Among 9 crystals of four elements, a crystal with a bulk modulus of 111.65 GPa, within 6.00 GPa, was sought. Candidates were calculated one after another with PBEsol in VASP. Earlier calculations had already given the mean nearest-neighbour distance of every candidate. These values were as follows.

| candidate | mean nearest-neighbour distance (Å) |
|---|---|
| MgAgBO3 (P6_3/mmc) | 1.70 |
| Al3B2As3P2 (R3m) | 2.19 |
| V4Co4SiGe3 (P-43m) | 2.34 |
| V4Co4Si3Ge (P-43m) | 2.32 |
| LiMgPdSn (F-43m) | 2.78 |
| Ba2MnTeO6 (Fm-3m) | 2.17 |
| Cs2YAgI6 (Fm-3m) | 3.20 |
| Na3LuY2S6 (C2/m) | 2.73 |
| HfMoN2F2 (P-4m2) | 2.14 |

Earlier results for crystals of four elements had shown that those with a larger mean nearest-neighbour distance mostly had a lower bulk modulus. This guided the choice of candidates.

The first candidate was HfMoN2F2, with a bulk modulus of 230.59 GPa. This was too high, so a crystal with a larger mean nearest-neighbour distance came next: Na3LuY2S6, with 2.73 Å. It gave 49.67 GPa. A result that low called for a smaller mean nearest-neighbour distance. The next candidate, V4Co4SiGe3, with a mean nearest-neighbour distance of 2.34 Å, gave 199.40 GPa. After three runs, the search was closed with no crystal found. The guiding rule and the earlier results placed the mean nearest-neighbour distance of the wanted crystal between 2.34 Å and 2.73 Å. No candidate left to try lay in this interval. The nearest value obtained was 49.67 GPa, for Na3LuY2S6.